### Tuning the volume per atom of GaSb (zinc blende) by share of Ga replaced by Al

The aim is to find the share of Ga replaced by Al at which GaSb (zinc blende) has a volume per atom of 28.829 Å³, within 0.030 Å³. Method: PET-OMAD-S in UPET 0.3.1. Runs are possible only at the following settings: 0, 25, 50, 75 and 100 %.

The search starts at 25 %, with a result of 28.675 Å³. The result is too low, and a single run cannot tell which way to move. At 0 % it is 28.513 Å³. The last two results, joined by a straight line, hit the target at about 49 %. A run at 50 %, the nearest setting, gives 28.833 Å³. The result lies within the tolerance, so no further run is needed.